Here we search for the biaxial strain in the (001) plane that gives In2CdO4 (spinel) a volume per atom of 14.585 Å³, within 0.010 Å³, using PBE in VASP. The choice is limited to 0, +0.8, +1.6 and +2.4 %, the only settings at which runs can be made.

The search begins at 0 %, which gives 14.511 Å³. So far the result is too low. We know that stretching a crystal usually gives it more volume, so we move to +0.8 % and get 14.591 Å³. That is close enough to the target of 14.585 Å³, and we are done after two runs. Between the runs, exactly 14.585 Å³ would lie at about +0.740 %, by interpolation.